# Finding the biaxial strain in the (001) plane that gives ScAlN2 (P4/mmm) the wanted band gap

Using VASP 6.6.1 with HSE06, I searched for the biaxial strain in the (001) plane at which the band gap of ScAlN2 (P4/mmm) comes to 1.765 eV, within 0.009 eV. For this check, the available settings are -2.4, -1.2, 0, +1.2 and +2.4 %, so the answer has to come from one of those.

Starting point +1.2 %, result 1.862 eV. Above target. To see which way to go, the next run is at 0 %, with 1.821 eV. A straight line through the last two runs reaches the target at about -1.6 %. The nearest available setting is -1.2 %, which gives 1.771 eV. This one is inside the tolerance, and the search ends with three runs.